### Adjusting pressure to obtain a given lattice parameter c for Ru (hcp)

Using SIESTA with WC, I determine at which pressure the lattice parameter c of Ru (hcp) is 4.2463 Å, to within 0.0030 Å. I can run the calculations only at the following settings: 0, 4, 8, 12 and 16 GPa.

My first calculation is at 12 GPa, with a result of 4.2168 Å.

The last run left the value too low. Given that pressure usually shortens the lattice parameters, the next setting should be 8 GPa. With it I get 4.2293 Å.

I estimate the target at about 2.6 GPa with a straight line through the previous two runs. Running at 4 GPa, the nearest setting, I obtain 4.2457 Å.

That meets the target of 4.2463 Å within the tolerance, and the search ends after three runs.